# Finding the biaxial strain in the (001) plane that gives SiGe5N8 (F-43m) the band gap we want

We run GPAW 26.7.0 with PBEsol on SiGe5N8 (F-43m) and change the biaxial strain in the (001) plane until the band gap lands on 1.85 eV, within 0.01 eV. Here the calculations cover -3, -2, -1 and 0 % and no other settings.

We begin with -3 %, which gives 1.69 eV.

Starting at an end of the range, we get a value that is too low. That leaves one direction to search in. -1 % comes next and gives 1.85 eV.

That falls inside the tolerance around the target, and we are done after two runs.